The band gap of GeTe (R3m) depends on the shear strain between [0001] and [1-100]. Target: 0.669 eV, tolerance 0.004 eV. Each run is an mTASK calculation in VASP 6.6.1. All geometries come from a prior relaxation with HSE06. The run grid is fixed at 0, +0.75, +1.5 and +2.25 %. Points between these settings cannot be run.

Start at 0 %. Result: 0.725 eV.

Too high on the first run, which used an end setting. The remaining settings all lie on one side. Next: +1.5 %. Result: 0.670 eV.

This is within the tolerance. The search ends after two runs.